Target: a density of 9.334 g/cm³ for Cu3Sn (Pmmn), within 0.007 g/cm³. The setting varied is biaxial strain in the (001) plane, and each run uses PBEsol in the unnamed plane-wave code. No settings other than -0.8, 0, +0.8 and +1.6 % are available for calculation.

The search starts at 0 %, which gives 9.288 g/cm³.

The value so far is too low. Since stretching a crystal usually lowers its density, the next setting is -0.8 %, which gives 9.333 g/cm³.

That meets the target of 9.334 g/cm³ within the tolerance, and the search stops after two runs.